In this example we have 9 crystals of two elements and want to find one whose basal-plane Drude plasma energy is 7.5 eV, within 0.2 eV. The basal-plane Drude plasma energy is calculated for one candidate at a time, using optB88-vdW in SIESTA 5.4.2. For each candidate we also know the Fermi velocity from previous calculations. These values are collected in the following table.

| candidate | mean Fermi velocity (×10⁵ m/s) |
|---|---|
| CaSi2 (R-3m) | 4.134 |
| AgPd (WC type) | 6.412 |
| NbS2 (R-3m) | 4.105 |
| ZrH2 (I4/mmm) | 4.156 |
| TaAl (P4/mmm) | 5.969 |
| CuAg (WC type) | 11.671 |
| TaS2 (R-3m) | 4.931 |
| Ag2Pt (CdI2 type) | 8.652 |
| Cu2Pt (CdI2 type) | 8.435 |

Earlier work on crystals of two elements shows a trend that helps here, since a higher Fermi velocity tends to come with a higher basal-plane Drude plasma energy. Following this trend, we can pick the next candidate more sensibly. To get started, we calculate TaS2 and obtain 5.4 eV. To bring the value up toward the target, we pick a crystal with a higher Fermi velocity, namely Cu2Pt with 8.435 ×10⁵ m/s. It yields 7.6 eV. Since this result falls within the tolerance, we have found the crystal that matches 7.5 eV, after two runs.